### Finding the thickness of a film with (11-20) faces at which TiP (P6_3/mmc) attains a chosen density of states near the Fermi level

Using PBEsol in VASP 6.6.1, I searched for the thickness of a film with (11-20) faces at which the calculated density of states near the Fermi level of TiP (P6_3/mmc) equals 0.597 states/eV per atom to within 0.002 states/eV per atom. Calculations can be carried out only at the following settings: 3.5, 5.2, 6.9 and 8.6 Å.

My first run used 3.5 Å and gave a value of 0.593 states/eV per atom.

My first run, at an end of the range of settings, fell short of the target. With every remaining setting on one side of it, I continued with 6.9 Å and obtained 0.681 states/eV per atom.

I next ran at 5.2 Å, between 3.5 Å and 6.9 Å, whose results bracket the target. This gave 0.597 states/eV per atom.

This is close enough to 0.597 states/eV per atom to fall within the tolerance, so no further runs were needed.